Calculations with MACE 0.3.16 at the MACE-MPA-0 level are used to find the pressure at which HfSi2GeO8 (P3m1) has a mean nearest-neighbour distance of 1.6531 Å ± 0.0010 Å. The data set contains runs at 0, 1.5, 3 and 4.5 GPa and at no other settings.

Run 1: 0 GPa, result 1.6670 Å. The current value is too high. Since pressure usually brings the atoms closer together, the next setting is 1.5 GPa, which gives 1.6601 Å. The last two runs, joined by a straight line, give an estimate of 3.0 GPa. At 3 GPa, the nearest setting available, the result is 1.6535 Å. This is within the tolerance, and the search ends.